Task: find the share of Te replaced by S at which BiSb3Te4Se2 (Cm) has a formation energy of -0.2423 eV/atom (tolerance 0.0030 eV/atom). Calculations are run with PBE+D4 in CP2K. The available settings are limited to 0, 25, 50, 75 and 100 %.

Run 1, at 50 %: -0.2505 eV/atom. The value is below the target. A second run at 100 % is made to find the direction and gives -0.3581 eV/atom. Since the last step was in the wrong direction, the next run is at 0 %: -0.2069 eV/atom. The last two runs, joined by a straight line, put the target near 23 %. At 25 %, the nearest available setting, -0.2421 eV/atom is obtained. This is within the tolerance, and the search ends.

All runs described above are listed below in the order in which they were carried out.

\begin{tabular}{lr}
\hline
share replaced (\%) & formation energy (eV/atom) \\
\hline
50 & -0.2505 \\
100 & -0.3581 \\
0 & -0.2069 \\
25 & -0.2421 \\
\hline
\end{tabular}